**Target density of states near the Fermi level among crystals that contain tungsten**

The question is which of 9 crystals that contain tungsten has a density of states near the Fermi level of 0.896 states/eV per atom, within 0.030 states/eV per atom. The density of states near the Fermi level is calculated for one candidate at a time with LDA in Quantum ESPRESSO. The calculations were done on structures that had previously been relaxed with PBEsol. The candidates are listed with their known mean atomic mass.

```
candidate   structure  mean atomic mass (u)
Zn3W       Cu3Au type                 95.00
TiWSN           P-6m2                 69.44
WMo2             Fmmm                125.25
NbWSi3C5         P3m1                 42.11
HfTiWN3          Imm2                 75.37
TaWC2            R-3m                 97.20
Ta6W             Fmmm                181.36
TiW2CN2         P-6m2                 75.93
WMo              Imma                139.90
```

Earlier results for crystals that contain tungsten show that those with a higher mean atomic mass mostly have a higher density of states near the Fermi level. This was used to guide the choice of candidates.

First, TaWC2 is tried, giving 0.372 states/eV per atom. With the result below the target, Ta6W is calculated next, as its mean atomic mass of 181.36 u is higher. This yields 1.167 states/eV per atom. Following a straight line through the last two results, a mean atomic mass of about 152.67 u should fit. WMo, with 139.90 u, is the nearest remaining and gives 0.534 states/eV per atom. Search outcome: no match. According to the guiding rule and the values computed so far, the wanted crystal should have a mean atomic mass in the range 139.90 u to 181.36 u. No candidate left untested falls within this range. The closest value, 1.167 states/eV per atom, was given by Ta6W.